Finding the biaxial strain in the (0001) plane that gives GaBSbAs (R3m) the wanted density

At which biaxial strain in the (0001) plane does the density of GaBSbAs (R3m) reach 5.544 g/cm³, within 0.010 g/cm³? I ran r2SCAN calculations in GPAW 26.7.0 to find out. For this check, the available settings are 0, +0.8, +1.6 and +2.4 %, so the answer has to come from one of those.

Starting at +1.6 % gives 5.472 g/cm³. Stretching a crystal usually lowers its density. Given that the value is too low, +0.8 % is the sensible next setting, and it gives 5.545 g/cm³. That is within the tolerance, so the search stops here. For exactly 5.544 g/cm³, interpolation between the runs gives roughly +0.811 %.